# Target pressure for InAs (zinc blende): search over biaxial strain in the plane normal to [001]

The biaxial strain in the plane normal to [001] is sought at which InAs (zinc blende) has a pressure of 1.8 GPa, to within 0.1 GPa. The pressure is calculated with r2SCAN using the unnamed plane-wave code. Calculations are available only at the following settings: -3, -2.5, -2, -1.5, -1 and -0.5 %.

A first calculation at -0.5 % gives 0.3 GPa. It is known that stretching a crystal lowers the pressure in it. As the value was too low, the search moved to -2 %, and the result was 1.1 GPa.

From a straight line through the two latest runs, the target lies at about -3.31 %. The nearest setting available is -3 %. It gives 1.7 GPa. This is within the tolerance, and the search was stopped after three runs.

The following table summarizes every run described in the text, in the sequence in which it was performed.

```
strain (%)  pressure (GPa)
-0.5                   0.3
-2                     1.1
-3                     1.7
```